This section determines the pressure at which LaCdCuAu (F-43m) attains a lattice parameter a of 6.91 Å, within 0.01 Å, using SevenNet-l3i5 calculations carried out in SevenNet. Calculations are available at 0, 2, 4, 6 and 8 GPa and at no other settings.

We begin at 8 GPa, where the calculation yields 6.87 Å.
It is known that pressure usually shortens the lattice parameters. Given a value that is too low, the search turns to 6 GPa, where the result is 6.91 Å.
Since this falls within the tolerance, the search is complete.